MACE-MPA-0 calculations in MACE, one candidate at a time, are used to find which of 9 crystals of four elements has a Young's modulus of 110 GPa to within 8 GPa. The table lists the volume per atom of each candidate, taken from earlier calculations.

```
candidate           volume per atom (Å³)
SrZr2SnO6 (Pmm2)                   15.03
Sr2GaSbO6 (P4/mmm)                 12.89
In6As4PN (Pm)                      26.34
TaCo3Ru3W (P4mm)                   13.44
Ga2In2Sb3As (Amm2)                 31.38
BaSrCu2Ge6 (Amm2)                  21.43
KScHf2O6 (C2/m)                    16.15
Co2Ni4PdPt (Pmmm)                  12.25
MgSc4CdO8 (F-43m)                  12.79
```

The choice of candidates follows a trend seen earlier for crystals of four elements. Those with a larger volume per atom mostly have a lower Young's modulus. BaSrCu2Ge6 is calculated first and gives 55 GPa. The result is too low. Moving to a smaller volume per atom, KScHf2O6 at 16.15 Å³ gives 114 GPa. The result is close enough to 110 GPa, and the search ends with this crystal.